# The transverse strain of NiPtSi2 (Pmn2_1) as a function of strain along [010] under uniaxial stress, with a search for a target value

At which strain along [010] under uniaxial stress does the transverse strain of NiPtSi2 (Pmn2_1) reach 1.023 %, within 0.100 %? I answer this with PBEsol calculations in VASP. Only the settings -3, -1.5, +1.5 and +3 % can be calculated here.

At +3 %, the first result is -1.041 %. The value so far is too low. Since a crystal that is stretched in one direction usually shrinks across it, I moved to +1.5 %, which gave -0.495 %. Drawing a straight line through the last two results, I expect the target at about -2.7 %. At -3 %, the nearest setting, I get 1.062 %. This is within the tolerance, so I stopped after three runs.